**Finding a crystal with a given formation energy among crystals of space group P422**

The target is a formation energy of -2.87 eV/atom, with a tolerance of 0.03 eV/atom, and the candidates are 12 crystals of space group P422. Their formation energy is calculated one by one with PBE in GPAW 26.7.0. For each candidate, the mean nearest-neighbour distance is already known from earlier calculations. These values are listed below.

```
candidate   mean nearest-neighbour distance (Å)
HfWTe8                                   2.8651
HfWSe8                                   2.5923
TaNbSe8                                  2.5976
BaAl4PbTe8                               2.7824
Mn2In8CuAg                               2.8218
ZrMoS8                                   2.2530
ZrHfNb2O8                                2.0105
Mn2In8CuAu                               2.8172
In8CoCuPd2                               2.7732
TaWS8                                    2.3061
TaVSe8                                   2.5929
HfWS8                                    2.2745
```

Among crystals of space group P422, earlier results show that those with a larger mean nearest-neighbour distance mostly also have a higher formation energy. This trend guided the choice of candidates.

The first calculation is made for HfWSe8 and gives -0.47 eV/atom. As this is above the target, the next candidate is ZrMoS8, whose mean nearest-neighbour distance of 2.2530 Å is smaller. Its calculation yields -0.56 eV/atom. With the result too high, ZrHfNb2O8 is chosen next for its smaller mean nearest-neighbour distance of 2.0105 Å. It gives -2.88 eV/atom. With this result the search is complete: this crystal is the one that was looked for, and it took three runs to find it.